## The share of Sb replaced by As at which SrZn2Sb2 (P-3m1) reaches a given density

The runs below search for the share of Sb replaced by As that gives SrZn2Sb2 (P-3m1) a density of 5.60 g/cm³, allowing 0.01 g/cm³ either way. They were done with PET-OMAD-S in UPET 0.3.1. The data set contains runs for 0, 16.7, 66.7, 83.3 and 100 %, and for no other settings.

Starting at 16.7 %, the calculation gives 5.80 g/cm³.

Since the value is too high and the direction is not yet known, a second run is made at 0 %. The result is 5.83 g/cm³.

Going in that direction made the result worse, so the run at 66.7 %, on the other side, comes next and gives 5.70 g/cm³.

Moving further in the same direction, the run at 83.3 % gives 5.65 g/cm³.

Drawing a straight line through the last two results puts the target near 100 %. The closest setting that can be used is 100 %, and it gives 5.60 g/cm³.

That lies close enough to the target of 5.60 g/cm³, so no further runs are needed.